The task is to find, among 13 crystals that contain yttrium, one whose volume per atom is 11.8 Å³ within 0.6 Å³. The volume per atom comes from PW91 calculations in Quantum ESPRESSO, run for one candidate at a time. Every candidate has a known mean atomic mass, shown in the following table.

| candidate | mean atomic mass (u) |
|---|---|
| YIn3 (Cu3Au type) | 108 |
| YSc2InN4 (Pmm2) | 44 |
| YSb (rock salt) | 105 |
| YAlO3 (R-3c) | 33 |
| Y3BePS4 (P-43m) | 48 |
| YScN2 (P4/mmm) | 40 |
| YTaO4 (P-4m2) | 56 |
| YS (rock salt) | 60 |
| Y2PN (P4/mmm) | 56 |
| Y2O3 (P-3m1) | 45 |
| YNiBi (half-Heusler) | 119 |
| YAlN2 (P4/mmm) | 36 |
| YPtBi (half-Heusler) | 164 |

The choice follows a trend seen in earlier results for crystals that contain yttrium: those with a higher mean atomic mass mostly have a larger volume per atom as well.

1. Starting with Y2PN, the calculated volume per atom is 19.0 Å³.
2. The last result lies above the target. Going to a lower mean atomic mass, the choice is YAlO3 with 33 u, giving 10.4 Å³.
3. Linearly, the last two results point to a mean atomic mass near 37 u. The next candidate is YAlN2, whose mean atomic mass of 36 u is nearest, and it gives 12.3 Å³.

That is within the tolerance, so this crystal is the one being looked for.